The question is simple to state: what biaxial strain in the (110) plane gives Ta (bcc) a density of states near the Fermi level of 1.452 states/eV per atom, to within 0.005 states/eV per atom? Calculations with PBEsol+SOC in FLEUR MaX-R8.1 provide the answer. For the structures themselves I relied on a prior relaxation with r2SCAN. For this question, I am limited to 0, +1.5, +3 and +4.5 %.

At 0 % the calculation gives 1.418 states/eV per atom. My first run used a setting at the end of the range, and its value came out too low. Only settings on one side remain, so I try +1.5 % next, which gives 1.452 states/eV per atom. That is close enough to the target of 1.452 states/eV per atom, and I stop after two runs.